**Identification of a crystal with a given surface energy among films with (110) faces**

The question addressed was which of 14 films with (110) faces attains a surface energy of 3.150 J/m², within 0.090 J/m². The surface energy was calculated successively for single candidates, using PBEsol with GPAW 26.7.0. The table below gives the mean nearest-neighbour distance of each candidate, as obtained in earlier calculations.

```
candidate	crystal structure	film	mean nearest-neighbour distance (Å)
Cu(110)	fcc	7.6 Å	2.46
GeO2(110)	I-42d	5.4 Å	1.72
Al4Co3Ru(110)	P4/mmm	4.1 Å	2.45
CoNiSi4(110)	I4_1/amd	5.7 Å	2.29
InAuSn2(110)	P4/mmm	4.8 Å	2.99
InBi(110)	zinc blende	7.1 Å	2.90
BN(110)	zinc blende	6.4 Å	1.51
Ba3Sr(110)	Fm-3m	3.4 Å	4.18
Hg2TeSe(110)	Pmc2_1	11.6 Å	2.66
YVO4(110)	I4_1/amd	10.1 Å	1.80
Na3Li3I2Cl4(110)	P2/m	10.4 Å	2.49
CoPt(110)	P4/mmm	7.5 Å	2.54
InN(110)	zinc blende	5.3 Å	2.08
NbC(110)	zinc blende	6.8 Å	2.02
```

In earlier results for films with (110) faces, candidates with a larger mean nearest-neighbour distance mostly showed a lower surface energy. The search is directed accordingly.

For Na3Li3I2Cl4(110), calculated first, the result was 0.314 J/m².

Since the last result was too low, a candidate with a smaller mean nearest-neighbour distance was taken. For GeO2(110) (1.72 Å), 1.508 J/m² was obtained.

A result below the target was obtained, so BN(110) was selected, having a smaller mean nearest-neighbour distance of 1.51 Å. The calculation gave 3.190 J/m².

This crystal is therefore the one that was sought, and the search is ended.